Selecting from single layers by ionisation energy

This section identifies which of 11 single layers has an ionisation energy of 7.431 eV, within 0.070 eV. We calculated candidates one by one with PBE0@PBE in GPAW. The crystal structures had been relaxed beforehand with PBE.

Earlier calculations give the band gap of every candidate. These values are listed below.

| candidate | band gap (eV) |
|---|---|
| PbBr2 | 4.336 |
| HfPt2S6 | 3.087 |
| GaBiTe2Se | 2.264 |
| Al3Se2S | 3.430 |
| CdI2 | 4.123 |
| Hf3TeSe4S | 1.893 |
| BiSbTe2Se | 1.686 |
| Mo3Te4Se2 | 2.317 |
| SbI3 | 3.506 |
| Bi4Te3S3 | 1.546 |
| AlSe | 3.397 |

For single layers, earlier results show that the ionisation energy is mostly higher where the band gap is larger. The search made use of this. The first calculation, for Hf3TeSe4S, gives 6.100 eV. To raise the result, we chose SbI3, whose band gap is larger (3.506 eV). This gives 7.022 eV. The linear estimate for the band gap is 4.222 eV. Among those left, CdI2 is closest, at 4.123 eV. Its value is 7.441 eV. The result lies within the tolerance. This crystal is the one sought for a target of 7.431 eV, found after three runs.